**InN (wurtzite): search over biaxial strain in the (0001) plane for a target volume per atom**

Aim of this series: the biaxial strain in the (0001) plane giving InN (wurtzite) a volume per atom of 15.36 Å³ within 0.06 Å³, found from runs with PBE in GPAW. The runs were limited to -3, -1.5, 0, +1.5 and +3 %. No other settings were possible.

Run 1 was made at 0 % and gave 15.97 Å³. Result too high. Because stretching a crystal usually gives it more volume, the search moved to −1.5 %, which returned 15.66 Å³. A straight line through the last two runs reached the target at about −3.0 %. The nearest available setting was −3 %, which gave 15.35 Å³. The result lay within the tolerance, so the search stopped there.